Strain along [0001] under uniaxial stress as a means of fixing the mean nearest-neighbour distance of Si3Ge5 (P3m1)

Target: a mean nearest-neighbour distance of 2.391 Å ± 0.002 Å for Si3Ge5 (P3m1). Parameter varied: strain along [0001] under uniaxial stress. Method: PET-OMat-S, UPET 0.3.1. Only the settings -3.6, -2.4, -1.2 and 0 % are available for the calculations.

At 0 % the first result is 2.427 Å. The current result is too high. It is known that stretching a crystal usually moves its atoms apart, so the search moves to -2.4 %, where the value is 2.404 Å. On a linear estimate the target lies at about -3.8 %. Of the settings available, -3.6 % is nearest. It gives 2.392 Å. The result agrees with the target of 2.391 Å to within the tolerance, so the search is complete after three runs.